**A target volume per atom among crystals that contain sulfur**

Using SevenNet-0 in SevenNet, we calculate the volume per atom of 11 crystals that contain sulfur one at a time until one comes to 17.26 Å³, within 0.50 Å³. As a guide, the following table lists the mean atomic mass of each candidate, which is known beforehand.

| candidate | structure | mean atomic mass (u) |
|---|---|---|
| Sc4S3O3 | P2/m | 32 |
| Ba4Zr2Hf2S11O | I4/mmm | 73 |
| Zr3HfS8 | Amm2 | 59 |
| MgCdTeS | R3m | 74 |
| Ge4TeSeS2 | Pmmm | 70 |
| GeSnS2O2 | Cmmm | 48 |
| Cd8Te3Se3S2 | Pmm2 | 99 |
| Pb6SeS5 | C2/m | 124 |
| MgZn3S4 | Pm-3m | 44 |
| TiSnPb2S6 | Pmm2 | 77 |
| Zn4Se3S | Pm | 66 |

In earlier results for crystals that contain sulfur, candidates with a higher mean atomic mass have mostly had a larger volume per atom, which points the search in a useful direction.

We calculate MgCdTeS first and obtain 29.75 Å³.

Too high. The next candidate, Sc4S3O3, has a lower mean atomic mass (32 u) and gives 15.80 Å³.

Fitting a straight line to the last two results gives a mean atomic mass of about 36 u for the target. The best match left is MgZn3S4, with 44 u, and it gives 17.02 Å³.

So this crystal is the answer, matching 17.26 Å³ closely enough.